We searched for the biaxial strain in the (0001) plane that brought the volume per atom of Zn2AsI (R3m) to 26.42 Å³, to within 0.06 Å³, using PBEsol calculations in VASP. Only a fixed set of settings was available for the simulations: -1, 0, +1 and +2 %.

The first run, at 0 %, gave 26.76 Å³. The value so far was too high. Since stretching a crystal usually gives it more volume, the next run used -1 %, which gave 26.38 Å³. With that, the target of 26.42 Å³ was met, and the search stopped. Interpolating between the runs, exactly 26.42 Å³ would have been reached at about -0.89 %.